### Finding a crystal with a chosen Drude plasma energy among crystals of space group P3m1

The Drude plasma energy should be 4.289 eV, within 0.100 eV. Candidates: 12 crystals of space group P3m1, calculated in turn with PBEsol in GPAW.

The candidates and their volumes per atom, as found in earlier calculations, are as follows.

| candidate | volume per atom (Å³) |
|---|---|
| TiTaMo | 16.3 |
| InAuPdSb | 20.9 |
| HfTiWC3 | 10.8 |
| TaNbGe | 17.8 |
| RhRu | 13.5 |
| HfNbCN | 11.2 |
| NbVCN | 9.9 |
| InCuAuPd | 18.6 |
| CuAgIrRu | 14.0 |
| HfMoPC | 13.5 |
| NbVC | 12.3 |
| TiAl2Cu | 14.9 |

The choice of candidates follows a trend seen earlier for crystals of space group P3m1. Those with a larger volume per atom mostly have a higher Drude plasma energy.

Run 1, RhRu: 7.721 eV. Too high. HfTiWC3, whose volume per atom is 10.8 Å³, is smaller in volume per atom and gives 4.296 eV. That is within the tolerance around the target of 4.289 eV, so this crystal is the answer. The search took two runs.